The task is to find, among 12 crystals that contain mercury, a crystal whose formation energy is -0.52 eV/atom to within 0.03 eV/atom. Each candidate is calculated in turn with PBEsol, using VASP 6.6.1. From earlier calculations we know the mean nearest-neighbour distance of each candidate, and these values are collected in the table that follows.

```
candidate     structure  mean nearest-neighbour distance (Å)
HgZnTe2            P3m1                                 2.68
Mg5HgTe2Se3S         Cm                                 2.58
ZnHgSO             P3m1                                 2.19
CdHgPbTe2Se          Cm                                 2.75
Mg4ZnHgAs4         P3m1                                 2.67
Cd5HgSeS5            Cm                                 2.54
Ba2MnHgO4        P4/mmm                                 2.24
Hg4SnTeS4           R3m                                 2.74
MgHgPb2As4          I-4                                 2.65
MgHgSe2          P6_3mc                                 2.60
YHg           rock salt                                 3.03
SrCaHg4Bi4         P2/m                                 3.18
```

For crystals that contain mercury, earlier results suggest that a larger mean nearest-neighbour distance mostly goes with a higher formation energy. This trend helps us decide which candidate to try next. As a first candidate we take CdHgPbTe2Se, which gives -0.28 eV/atom. Because the value is above the target, we look for a smaller mean nearest-neighbour distance and take MgHgPb2As4 (2.65 Å). Its result is 0.03 eV/atom. Against our expectation, the result for MgHgPb2As4 moved away from the target, a reminder that the mean nearest-neighbour distance is only a rough guide. The search continues. Because the value is above the target, we look for a smaller mean nearest-neighbour distance and take Ba2MnHgO4 (2.24 Å). Its result is -2.03 eV/atom. From the last two results, a linear estimate gives a mean nearest-neighbour distance of roughly 2.54 Å. Among the candidates left, Cd5HgSeS5 is nearest with 2.54 Å. The result is -0.53 eV/atom. This matches the target of -0.52 eV/atom, so the search stops after four runs.